The biaxial strain in the (0001) plane at which Si4Ge5Sn (R3m) reaches a target density

We look for the biaxial strain in the (0001) plane that brings the density of Si4Ge5Sn (R3m) to 4.39 g/cm³ within 0.01 g/cm³, calculating with MACE-MPA-0 in MACE. Calculations are available only at the following settings: -3, -2, -1 and 0 %.

At 0 %, the starting point, the calculation gives 4.27 g/cm³. The present result is too low, and stretching a crystal usually lowers its density. This points to -2 % as the next setting. There the value comes out at 4.39 g/cm³. This value satisfies the tolerance, so the protocol stops at this point.